Pressure needed for a given mean nearest-neighbour distance in SnO2 (rutile)

At what pressure does the mean nearest-neighbour distance of SnO2 (rutile) come to 2.0232 Å, within a tolerance of 0.0030 Å? Calculations with PBEsol in VASP 6.6.1 are used to find out. Calculations for this entry are available only at 0, 5, 10 and 15 GPa.

The first run, at 5 GPa, gives 2.0435 Å.

Given that pressure usually brings the atoms closer together, a result that is too high calls for a move toward 15 GPa. The run there gives 2.0057 Å.

A straight line through the last two runs reaches the target at about 10.4 GPa. The nearest available setting is 10 GPa, which gives 2.0232 Å.

With this the result falls inside the tolerance, so no further runs are needed.